**Screening crystals that contain calcium for their bulk modulus**

Among 10 crystals that contain calcium, which one has a bulk modulus of 29.2 GPa to within 2.0 GPa? We calculate the bulk modulus with PBE in VASP, taking one candidate at a time.

The table below lists the mean nearest-neighbour distance of each candidate, as known from earlier calculations.

```
candidate                  mean nearest-neighbour distance (Å)
CaPbF4 (P4/mmm)                                           2.46
CaPbS2 (P4/mmm)                                           2.94
Ca4Al6SO12 (I-43m)                                        1.90
Ca6AsPCl6 (P4/mmm)                                        2.86
CaRuO3 (cubic perovskite)                                 2.12
CaAg3 (Cu3Au type)                                        3.11
Ca6BiPCl6 (P4/mmm)                                        2.87
CaY (CsCl type)                                           3.59
CaTe (rock salt)                                          3.20
CaMgSi (half-Heusler)                                     2.92
```

We know from earlier results that, within crystals that contain calcium, a larger mean nearest-neighbour distance usually comes with a lower bulk modulus, and we let this guide the choice. For Ca6AsPCl6, the first candidate, the calculation yields 39.0 GPa. Since the value is too high, we choose CaPbS2, which has a larger mean nearest-neighbour distance of 2.94 Å. The calculation yields 54.9 GPa. With CaPbS2 the value moves away from the target, which shows that the mean nearest-neighbour distance is not the only factor. We carry on with the search. Since the value is too high, we choose CaTe, which has a larger mean nearest-neighbour distance of 3.20 Å. The calculation yields 37.5 GPa. We are above the target, so a crystal with a larger mean nearest-neighbour distance comes next. For CaY, with 3.59 Å, the value is 27.8 GPa. This crystal therefore meets the target of 29.2 GPa within the tolerance, and the search ends after four runs.